Screening crystals that contain aluminium by band gap

To find a crystal with a band gap of 4.445 eV, within 0.200 eV, among 10 crystals that contain aluminium, we calculate the band gap of the candidates one by one, with BLYP in VASP. The crystal structures were relaxed beforehand with PBEsol. We already know the mean atomic mass of all candidates, as follows.

```
candidate	mean atomic mass (u)
AlBN2 (P3m1)	16.45
Al2In2BiSbAs2 (Pmm2)	95.52
Ti2AlCo (P4/mmm)	45.41
AlIn3O6 (R3)	46.74
Zn2Al3InO8 (R-3m)	32.47
YAlN2 (R-3m)	35.98
ScZn2Al3O8 (R-3m)	27.48
LuZr2AlO7 (Imma)	45.13
AlMo3 (R-3m)	78.71
Al2RhRu (P4/mmm)	64.49
```

In earlier results for crystals that contain aluminium, the mean atomic mass and the band gap mostly move in opposite directions: a higher mean atomic mass tends to come with a smaller band gap. This informs which candidate we take. For YAlN2, the first candidate, the band gap is 0.897 eV. Since the value is too low, we pick a candidate with a lower mean atomic mass. That is ScZn2Al3O8, at 27.48 u, which yields 3.847 eV. That is too low, so we turn to a crystal with a lower mean atomic mass: AlBN2, whose mean atomic mass is 16.45 u. It gives 4.510 eV. So this is the crystal in question, and no further candidates need to be checked.